We want the share of Si replaced by Ge at which Si (diamond) has a longitudinal speed of sound of 8.55 km/s, to within 0.20 km/s. To find it we run Tersoff in LAMMPS at several settings. Calculations can be done at 0, 25, 50, 87.5 and 100 %, and at no other setting.

A first calculation at 100 % yields 5.36 km/s. Because the first run already used an extreme setting and its value was too low, the search can only move in one direction. We tried 50 % next, which gives 6.42 km/s. The value moved toward the target but did not reach it, so we push on to 25 %. The result is 7.21 km/s. The last step went the right way but not far enough, so we go further, to 0 %. It gives 8.46 km/s. This is close enough to the target of 8.55 km/s, and the search stops after four runs.